The aim is to find the strain along [010] under uniaxial stress at which the density of CdSnO2 (Pmn2_1) reaches 6.995 g/cm³, within 0.006 g/cm³. Calculations with r2SCAN+rVV10 in VASP are used. Results can be obtained for -0.75, 0, +0.75 and +1.5 %, but not for intermediate or other settings.

Starting at 0 %, the result is 7.070 g/cm³. The current value is too high, and stretching a crystal usually lowers its density. The search therefore moves to +1.5 %, which yields 6.994 g/cm³.

This is within tolerance of the target, 6.995 g/cm³, and the search ends after two runs. Interpolation between the runs places exactly 6.995 g/cm³ at about +1.480 %.